The question here is which of 8 sheets that contain chlorine has an electron affinity of 4.600 eV, within 0.090 eV. We calculate the electron affinity one candidate at a time with LDA in GPAW. One thing to keep in mind is that the structures were relaxed with r2SCAN+D3(BJ) before these calculations were done. Earlier calculations give us the band gap of every candidate, as listed here:

| candidate | form | band gap (eV) |
|---|---|---|
| YCl3 | single layer | 4.75 |
| AlCl3 | single layer | 5.54 |
| ScAlCl6 | single layer | 3.69 |
| MgCl2 | single layer | 4.45 |
| BeCl2 | 2 layers | 6.09 |
| CdCl2 | turned 180°, Cl over Cd | 3.60 |
| AlClO | 2 layers | 5.74 |
| Cd3Br4Cl2 | 2 layers | 3.10 |

Earlier results for sheets that contain chlorine show that those with a larger band gap mostly have a smaller electron affinity, and we use this to guide the choice.

Our first choice is YCl3, and we get 3.683 eV. This is below the target. The next crystal is ScAlCl6, whose band gap of 3.69 eV is smaller. It gives 4.489 eV. If we draw a straight line through the last two points, the target sits near a band gap of 3.54 eV. The nearest remaining candidate is CdCl2, at 3.60 eV, which gives 4.619 eV. That settles it: this is the crystal we were looking for, found after three runs.